Which of 11 crystals that contain rhodium has a density of states near the Fermi level of 0.939 states/eV per atom, within 0.030 states/eV per atom? We answer this one candidate at a time. Each calculation uses r2SCAN in the unnamed plane-wave code.

For every candidate, the mean atomic mass is already known. It is listed below.

```
candidate     structure  mean atomic mass (u)
LuRh3B2          P6/mmm                 84.22
PtRhIr2          P4/mmm                170.61
PtRh           I4_1/amd                149.00
TaAl2Rh          P4/mmm                 84.46
AlRh          CsCl type                 64.95
PtRhSi     half-Heusler                108.69
AgRhRu2            P3m1                103.23
Ta6RhIr            Pm-3                172.60
Al6RhIr           P-6m2                 57.13
AlRh7             Fm-3m                 93.42
Rh2P       antifluorite                 78.93
```

Earlier results for crystals that contain rhodium show a pattern. Those with a higher mean atomic mass mostly have a higher density of states near the Fermi level. This guides the choice.

1. We start with AgRhRu2. The result is 0.997 states/eV per atom.
2. The value is too high. We choose TaAl2Rh, whose mean atomic mass is lower, at 84.46 u. It returns 0.482 states/eV per atom.
3. This is too low. So a crystal with a higher mean atomic mass comes next. That is AlRh7, with a mean atomic mass of 93.42 u. It gives 0.939 states/eV per atom.

This crystal meets the target of 0.939 states/eV per atom. The search stops here.